Target: a volume per atom of 25.33 Å³ for AlAgSe2 (I-42d), within 0.01 Å³. Parameter: strain along [110] under uniaxial stress. Method: PET-OMat-S in UPET. Settings other than -1.6, -0.8, 0, +0.8 and +1.6 % cannot be run.

The search starts at 0 %, with a result of 25.28 Å³.

The last value is too low. Because stretching a crystal usually gives it more volume, the search moves to +0.8 %. The result there is 25.33 Å³.

The deviation from the target is within the tolerance, which ends the search.